# Screening of crystals that contain indium for a specified mean nearest-neighbour distance

To determine which of 14 crystals that contain indium has a mean nearest-neighbour distance of 2.719 Å (tolerance 0.020 Å), successive WC calculations were performed in SIESTA, one candidate at a time.

The mean atomic mass, which is already known for every candidate, is listed below.

```
candidate  structure  mean atomic mass (u)
In2O           Pn-3m                 81.88
ZnIn6SiN8         Pm                 55.90
InAlSb2        I-42d                 96.33
Ti2InC      P6_3/mmc                 55.64
InBP2            R3m                 46.89
YAl2InN4        P2/m                 39.21
In2AsP           R3m                 83.88
In2SbAs         P3m1                106.58
InNi2       P6_3/mmc                 77.40
Ta2InC      P6_3/mmc                122.18
In4CuAu       P4/mmm                119.97
InCu3          P-3m1                 76.36
GaInAsN         P3m1                 68.37
AlInP2        Pmn2_1                 50.94
```

The selection relied on a trend seen in earlier results for crystals that contain indium, in which a higher mean atomic mass usually accompanies a larger mean nearest-neighbour distance.

We began with InBP2, for which the mean nearest-neighbour distance was calculated to be 2.136 Å.

Since the value was too low, In4CuAu was calculated next, its mean atomic mass of 119.97 u being higher. The result was 2.763 Å.

The result lies above the target. The next candidate, In2SbAs, has a lower mean atomic mass (106.58 u) and gave 2.704 Å.

As the value lies within the tolerance, this is the crystal sought, found after three runs.